Which of 9 crystals of space group R3m has a formation energy of -0.1324 eV/atom, within 0.0300 eV/atom? The formation energy is calculated with PBEsol in SIESTA, one candidate at a time.

For each candidate, the volume per atom is known from earlier calculations. The table shows these values.

```
candidate	volume per atom (Å³)
Ni4AgPdSn2	14.2
Li4Au2SiSn	15.4
Ga2In2Sb3As	30.3
HfTa2NbC4	11.3
Li2AlGaGe2	17.9
TiNbCN	10.3
Zn4Te3Se	27.3
GaAg3Au3Sb	18.1
Ga5Sb2As3	25.6
```

The choice is guided by earlier results. For crystals of space group R3m, a larger volume per atom mostly means a higher formation energy.

Ga5Sb2As3 is calculated first and gives -0.2183 eV/atom. Since the result is too low, the next choice is Zn4Te3Se, with a larger volume per atom of 27.3 Å³. The calculation gives -0.3362 eV/atom. The result for Zn4Te3Se moved away from the target, against the rule of thumb. So the volume per atom is not all that counts. The search continues. Since the result is too low, the next choice is Ga2In2Sb3As, with a larger volume per atom of 30.3 Å³. The calculation gives -0.1213 eV/atom. Its result meets the target of -0.1324 eV/atom. This crystal is the answer.